The study searches 10 crystals of three elements for one with an elastic constant C11 of 269 GPa, within 4 GPa. We compute the elastic constant C11 for one candidate after another, using MACE-MPA-0+D3(BJ) in MACE.

The following table collects the formation energy of the candidates, taken from earlier calculations.

```
candidate         formation energy (eV/atom)
Sb2Te2S (R3m)                        -0.1872
ZrGeO4 (I-4m2)                       -2.5901
Na3AgO2 (R-3m)                       -0.9538
P2Te2Se (R-3m)                        0.1132
Al2SeS (R3m)                         -0.7670
NiIBr (R3m)                          -0.5091
Hf3Si3N8 (P-6)                       -1.3078
NbAg3Se4 (P-43m)                     -0.3085
MgZnSe2 (R3m)                        -0.9567
Al5InP6 (P31m)                       -0.5018
```

Among crystals of three elements, a higher formation energy mostly goes with a lower elastic constant C11, according to earlier results. The search uses this to pick the next candidate. Our first calculation, on NbAg3Se4, returns 52 GPa. Since the value lies below the target, we choose a lower formation energy and calculate ZrGeO4 (-2.5901 eV/atom), which gives 269 GPa. With this result the search finds its crystal and stops after two runs.